Picking a crystal by its band gap from among crystals that contain lead

The task: find among 8 crystals that contain lead one whose band gap is 1.6 eV, within 0.1 eV. I worked through the candidates one at a time with revPBE in Elk 10.4.9. The geometries were relaxed beforehand, using PBE. The mean atomic mass is already known for all candidates, as listed here:

| candidate | structure | mean atomic mass (u) |
|---|---|---|
| La2SnPbO6 | R-3 | 70 |
| Sc2SnPbO6 | R-3 | 51 |
| ZnPbSeS | Pmm2 | 96 |
| SnPbBi2O6 | R-3 | 84 |
| LaSn2Pb | P4/mmm | 146 |
| SnPbO3 | cubic perovskite | 75 |
| LaPb3 | Cu3Au type | 190 |
| Ti2SnPbO6 | R-3 | 52 |

Earlier results for crystals that contain lead show that those with a higher mean atomic mass mostly have a smaller band gap, and I used this to guide my choice.

First up is La2SnPbO6, with a band gap of 2.7 eV.

Since the value is too high, I chose ZnPbSeS, with a mean atomic mass of 96 u, which is higher. The result is 0.6 eV.

By a straight line through the last two points, the target should lie at a mean atomic mass near 84 u. I chose SnPbBi2O6 (84 u) and got 1.8 eV.

The window I ended up with runs from 84 u to 96 u. That is where the mean atomic mass of the crystal I wanted ought to fall, given the rule I followed and the numbers from three runs. But none of the candidates I had yet to try has a mean atomic mass inside it. The closest was SnPbBi2O6, at 1.8 eV.